Search over biaxial strain in the (001) plane for a target volume per atom of ZnAg (CsCl type)

The task was to determine at which biaxial strain in the (001) plane ZnAg (CsCl type) has a volume per atom of 15.626 Å³ to within 0.030 Å³. I answered it with r2SCAN runs in VASP. In this setup, runs are possible only at -2, -1, 0, +1 and +2 %.

Starting point: 0 %, result 15.509 Å³. The last value was too low. Because stretching a crystal usually gives it more volume, I chose +2 % for the next run, and it gave 15.707 Å³. From a straight line through the last two runs I expected the target near +1.2 %. The run at +1 %, the nearest setting, gave 15.576 Å³. I found no setting that gives 15.626 Å³ within the tolerance. The settings +1 % and +2 % are adjacent, and their results lie on either side of the target without reaching it. Of the two, +1 % comes closest with 15.576 Å³. Interpolating linearly, the target would be reached at about +1.4 %.